The question is which of 11 crystals that contain lithium has a maximum zone-centre phonon frequency without LO shift of 232 cm⁻¹, within 20 cm⁻¹. I calculate the maximum zone-centre phonon frequency without LO shift for one candidate at a time with PET-OMAD-S in UPET. The table lists the known mean atomic mass of each candidate.

```json
[
  {"candidate": "NaLiSc2Se4", "structure": "P4/mmm", "mean atomic mass (u)": 54},
  {"candidate": "LiAl2Ir", "structure": "Heusler", "mean atomic mass (u)": 63},
  {"candidate": "NaLi2Ga2", "structure": "I4/mmm", "mean atomic mass (u)": 35},
  {"candidate": "LiTlGe", "structure": "half-Heusler", "mean atomic mass (u)": 95},
  {"candidate": "Li4AgCl5", "structure": "R-3m", "mean atomic mass (u)": 31},
  {"candidate": "LiBe2CdGe", "structure": "P4/nmm", "mean atomic mass (u)": 42},
  {"candidate": "LiAgSb2", "structure": "P4/nmm", "mean atomic mass (u)": 90},
  {"candidate": "LiNO3", "structure": "R-3c", "mean atomic mass (u)": 14},
  {"candidate": "LiPt2S3", "structure": "R-3m", "mean atomic mass (u)": 82},
  {"candidate": "LiGaTe2", "structure": "R-3m", "mean atomic mass (u)": 83},
  {"candidate": "Li2ZrMoO6", "structure": "R3", "mean atomic mass (u)": 30}
]
```

Guide for the search: among crystals that contain lithium, earlier results show that a higher mean atomic mass mostly comes with a lower maximum zone-centre phonon frequency without LO shift. For the first candidate, Li2ZrMoO6, the result is 850 cm⁻¹. Too high. The next candidate has a higher mean atomic mass: LiGaTe2 (83 u). The result is 276 cm⁻¹. Drawing a straight line through the last two results gives a mean atomic mass of about 87 u for the target. Of those left, LiAgSb2 is closest, at 90 u. The result is 214 cm⁻¹. This is the crystal sought. The search is complete.